The task is to find, among 10 crystals of two elements, a crystal with a shear modulus of 28.1 GPa, to within 4.0 GPa, calculating one candidate at a time with PBE+rVV10L in VASP 6.6.1. From earlier calculations we already know the volume per atom of each candidate, which is listed here:

```
candidate    structure  volume per atom (Å³)
ScN          rock salt                  11.4
InSb       zinc blende                  35.8
SnC          rock salt                  13.7
GaAs       zinc blende                  23.4
MgI2         CdI2 type                  35.0
SnC        zinc blende                  16.4
CdSe          wurtzite                  29.3
SnSb         rock salt                  29.1
CdTe          wurtzite                  35.5
InAs         rock salt                  23.4
```

So, going by earlier results for crystals of two elements, a larger volume per atom mostly means a lower shear modulus, and that is how the candidate is chosen.

We start with InSb, and its shear modulus comes out as 19.2 GPa. We're below the target, so we pick MgI2, whose volume per atom of 35.0 Å³ is smaller. That gives 8.3 GPa. The result for MgI2 moved away from the target, against the rule of thumb, so the volume per atom isn't the whole story. Still, the search goes on. Since that is too low, CdSe, with a smaller volume per atom of 29.3 Å³, is next. Result: 13.6 GPa. The linear estimate from the last two results is a volume per atom of about 13.7 Å³. Of those left, SnC (rock salt) is nearest, with 13.7 Å³, and it comes out at 102.1 GPa. Drawing a straight line through the last two points, the target should sit near a volume per atom of 26.7 Å³. The closest remaining candidate is SnSb, at 29.1 Å³, which gives 26.4 GPa. This is the one we wanted, and the search ends after five runs.